### Search over pressure for a chosen mean nearest-neighbour distance of SnTeSe (P6_3mc)

The question is at which pressure the mean nearest-neighbour distance of SnTeSe (P6_3mc) reaches 2.9214 Å, within 0.0010 Å. This is answered by calculations with PBE+D3(BJ) in GPAW. Apart from 0, 0.5, 1 and 1.5 GPa, no settings are accessible to the runs.

A first calculation was made at 1 GPa, giving 2.9077 Å. The value so far is too low. Since pressure usually brings the atoms closer together, the next run uses 0.5 GPa, which gives 2.9147 Å. A straight line through the last two runs reaches the target at about 0.02 GPa. The nearest available setting is 0 GPa, which gives 2.9219 Å. The target of 2.9214 Å is thus met within tolerance, and the search stops here.

The runs are summarized in the following table, in chronological order.

```
pressure (GPa)  mean nearest-neighbour distance (Å)
1                                            2.9077
0.5                                          2.9147
0                                            2.9219
```